Number of layers as a handle on the mean nearest-neighbour distance of PtTeS (P6_3mc)

We look for the number of layers that gives PtTeS (P6_3mc) a mean nearest-neighbour distance of 2.553 Å, within 0.002 Å, using PBE+D3(BJ) calculations in VASP 6.6.1. You may choose from 1, 2, 3 and 5 layers, and no other settings are possible.

A first calculation at 2 layers yields 2.545 Å. Next, to find out which way to move from a value that is too low, we run at 1 layer: 2.530 Å.

That moved away from the target. Turning to the other side, a run at 5 layers gives 2.561 Å. Next comes 3 layers, between 2 layers and 5 layers, whose results lie on either side of the target. It gives 2.553 Å. The target of 2.553 Å is now met within the tolerance, and the search is complete.